## How to find the biaxial strain in the (001) plane that gives Cr2FeAuO4 (C2/m) a wanted density

Here we search for the biaxial strain in the (001) plane that gives Cr2FeAuO4 (C2/m) a density of 7.30 g/cm³, with a tolerance of 0.01 g/cm³, by running PBE calculations in the unnamed plane-wave code. Runs are available at 0, +1, +2 and +3 % and at no other settings.

A first calculation at 0 % yields 7.46 g/cm³.

The result is too high, and stretching a crystal usually lowers its density. Following that, we choose +2 % for the next run and obtain 7.30 g/cm³.

We are now close enough to the target of 7.30 g/cm³, and the search is complete after two runs.